### A target Young's modulus among crystals that contain titanium

Search among 14 crystals that contain titanium for a Young's modulus of 192.2 GPa, within 7.0 GPa. Each candidate is calculated separately with r2SCAN, using the unnamed code.

From earlier calculations, the volume per atom of every candidate is known. The values are:

\begin{tabular}{lr}
\hline
candidate & volume per atom (Å³) \\
\hline
TiSi2C3 (I-4m2) & 11.26 \\
TiTaAlMo (P4mm) & 16.37 \\
TiAl2Pt (P3m1) & 15.65 \\
HfTiN (Pmn2\_1) & 13.83 \\
TiAlIr (I4mm) & 14.86 \\
BaCaTi2O6 (Fm-3m) & 12.12 \\
TiAgIr2 (P4/mmm) & 14.88 \\
HfTiCN (P4/mmm) & 10.98 \\
ZrTiCu (P4/nmm) & 17.34 \\
Ti2N2O (Cmc2\_1) & 16.36 \\
Ba3ZrTi2O9 (P-3m1) & 13.40 \\
ZrTiGe (Cmcm) & 18.40 \\
TiAl3 (Cu3Au type) & 15.47 \\
TiNb2GeC4 (P3m1) & 13.38 \\
\hline
\end{tabular}

The choice is guided by earlier results for crystals that contain titanium: in these, a larger volume per atom mostly comes with a lower Young's modulus.

The search begins with ZrTiGe, which gives 175.2 GPa. Since the value is below the target, we move to a smaller volume per atom and take ZrTiCu, whose volume per atom is 17.34 Å³. The result is 107.5 GPa. ZrTiCu breaks the rule of thumb: its result is further from the target. Other factors than the volume per atom matter here. The search continues. To raise the result, TiAl2Pt is taken next, with a smaller volume per atom of 15.65 Å³. It gives 152.3 GPa. A straight line through the last two results puts the target at a volume per atom of about 14.14 Å³. Of the remaining candidates, HfTiN comes nearest (13.83 Å³). It gives 293.5 GPa. Fitting a straight line to the last two results gives a volume per atom of roughly 15.14 Å³. Of those left, TiAgIr2 (14.88 Å³) is nearest, and its value is 293.0 GPa. The value is above the target. The next candidate, TiAl3, has a larger volume per atom of 15.47 Å³ and yields 193.2 GPa. The tolerance is met, and the search ends with this crystal.